This report covers a search for the share of Hg replaced by Zn that gives KHgSb (P-6m2) a density of 5.241 g/cm³ within 0.100 g/cm³, based on PET-OMat-S calculations in UPET 0.3.1. Calculations are restricted to the settings 0, 33.3, 66.7 and 100 %.

Starting at 66.7 %, the result is 4.403 g/cm³. The result lies below the target. A second run at 0 % is made to find the direction and yields 5.423 g/cm³. The target is between the runs at 0 % and 66.7 %, so 33.3 % follows and returns 4.944 g/cm³. The search stops here without a result inside the tolerance. The target, 5.241 g/cm³, falls between the values from the neighbouring settings 0 % and 33.3 %. Setting 0 % gives the closest value, 5.423 g/cm³. By linear interpolation, the target would be reached at about 13 %.